Question: at which biaxial strain in the (100) plane does the mean nearest-neighbour distance of HfTi3N4 (C2/m) reach 2.1337 Å, within 0.0020 Å? Calculations with PBE in CP2K 2026.2 are used to find out. The available settings are -2.4, -1.2, 0, +1.2 and +2.4 %, and no others can be run.

At 0 % the result is 2.1141 Å.
So far the value is too low. Known from physics: stretching a crystal usually moves its atoms apart. Next run uses +1.2 % and gives 2.1233 Å.
Drawing a straight line through the two latest results points to roughly +2.6 %. At +2.4 %, the nearest setting, the value is 2.1326 Å.
This meets the target of 2.1337 Å. Search ends.